I want to find, among 11 crystals of four elements, one with a band gap of 0.60 eV, within 0.10 eV. I compute the candidates one after another with HISS in the unnamed code. The geometries had been relaxed with r2SCAN+D3(BJ) before I ran these calculations.

For every candidate I already have the mean atomic mass:

\begin{tabular}{lrr}
\hline
candidate & structure & mean atomic mass (u) \\
\hline
BiSbSe2S & P2/m & 104.1 \\
H4C4NO & C2/c & 8.2 \\
GaInGe2Te6 & P312 & 109.5 \\
SeC2S2N2 & Pnma & 27.9 \\
Sb4Te4SeS & P2/m & 110.8 \\
H25C23NO4 & P-1 & 7.2 \\
BiSb3Se4S2 & Pm & 95.4 \\
TeH4C9N2 & C2/m & 16.7 \\
ZrTi3Se4S4 & Cm & 56.6 \\
Zr3TiSe4S4 & Cm & 63.8 \\
ZrTiSe2S2 & Cm & 60.2 \\
\hline
\end{tabular}

I guide the choice by a trend seen in earlier results for crystals of four elements: those with a higher mean atomic mass mostly have a smaller band gap. For the first candidate, H25C23NO4, the result is 2.78 eV. The last value is too high. I continue with Zr3TiSe4S4, whose mean atomic mass of 63.8 u is higher, and get 1.32 eV. Drawing a straight line through the last two results gives a mean atomic mass of about 91.7 u for the target. Of those left, BiSb3Se4S2 is closest, at 95.4 u. The result is 0.76 eV. A straight line through the last two results puts the target at a mean atomic mass of about 104.4 u. Among the remaining candidates, BiSbSe2S comes nearest (104.1 u). It gives 0.66 eV. That matches the target of 0.60 eV within the tolerance, and I stop after four runs.